**A target band gap among crystals that contain sulfur**

There are 10 crystals that contain sulfur to choose from. We want one whose band gap is 3.34 eV, within 0.10 eV, and we calculate one candidate at a time with rVV10 in Quantum ESPRESSO 7.5. The crystal structures were relaxed beforehand with PBEsol, a different method from the one used for these values.

The mean atomic mass of every candidate is known beforehand and is shown below.

| candidate | structure | mean atomic mass (u) |
|---|---|---|
| KLaS2 | R-3m | 60.5 |
| AlGaIn2S6 | P-6m2 | 51.9 |
| Cd2SeS | P3m1 | 84.0 |
| CdHg4S5 | R3m | 107.5 |
| SnPb4TeS4 | R3m | 120.3 |
| BiTeS | C2/m | 122.9 |
| ZnHgSeS | P3m1 | 94.3 |
| MgS | zinc blende | 28.2 |
| Cd4SnTeS4 | R3m | 82.4 |
| Zn3HgTe3S | P3m1 | 101.4 |

In earlier results for crystals that contain sulfur, crystals with a higher mean atomic mass mostly show a smaller band gap. The choice of candidate follows this trend.

Our first calculation is for KLaS2. The band gap is 2.54 eV. Too low. To bring the value up, we move to a lower mean atomic mass. The next candidate is AlGaIn2S6 with 51.9 u, and it gives 0.33 eV. With AlGaIn2S6 we moved away from the target, not toward it. The mean atomic mass is a guide, not a rule, so the search continues. We are below the target, so the next crystal should have a lower mean atomic mass. MgS fits, with 28.2 u, and gives 3.34 eV. We stop at MgS. Its value of 3.34 eV meets the target of 3.34 eV, after three runs in total.